This section describes how I searched for the share of Pt replaced by Au at which the density of Pt (fcc) equals 19.93 g/cm³ within 0.10 g/cm³, with calculations at the r2SCAN level in the unnamed plane-wave code. Only 0, 12.5, 50, 75 and 100 % can be used as settings.

A first run at 12.5 % results in 20.89 g/cm³. Because the result is too high and a single point gives no direction, the next run was at 75 %. It yields 19.29 g/cm³. A straight line through the last two runs reaches the target at about 50 %. The nearest available setting is 50 %, which gives 19.94 g/cm³. This falls within the tolerance, which ends the search after three runs.